## Setting the density of Ti3Fe5 (Im-3m) by biaxial strain in the (001) plane

Using GPAW at the PBEsol level, we searched for the biaxial strain in the (001) plane giving Ti3Fe5 (Im-3m) a density of 7.53 g/cm³, within 0.01 g/cm³. Calculations can only be run at the following settings: -3, -2, -1 and 0 %.

At -1 % the result is 7.38 g/cm³. So far the result is too low, and stretching a crystal usually lowers its density. That points to -2 %, which gives 7.46 g/cm³. A straight line through the last two runs reaches the target at about -2.9 %. The nearest available setting is -3 %, which gives 7.53 g/cm³. This is close enough to 7.53 g/cm³, and the search ends after three runs.